The search concerned 8 crystals of space group I-42d. A lattice parameter a of 5.321 Å, with a tolerance of 0.020 Å, was to be found, and the candidates were calculated one at a time at the MS2 level with GPAW. Known values of the mean atomic mass for the candidates are listed as follows.

| candidate | mean atomic mass (u) |
|---|---|
| BeGeAs2 | 57.87 |
| MgSiAs2 | 50.56 |
| GaAlP2 | 39.66 |
| CdSiAs2 | 72.58 |
| CdGeAs2 | 83.72 |
| BeSiAs2 | 46.74 |
| ZnSiAs2 | 60.83 |
| MgGeAs2 | 61.69 |

The selection is guided by earlier results for crystals of space group I-42d, in which a higher mean atomic mass mostly went with a larger lattice parameter a.

The search was started with ZnSiAs2. Its lattice parameter a was found to be 5.592 Å.

A result above the target was obtained, so BeSiAs2 was selected, having a lower mean atomic mass of 46.74 u. The calculation gave 5.329 Å.

This crystal meets the tolerance and is recorded as the result of the search, which required two runs.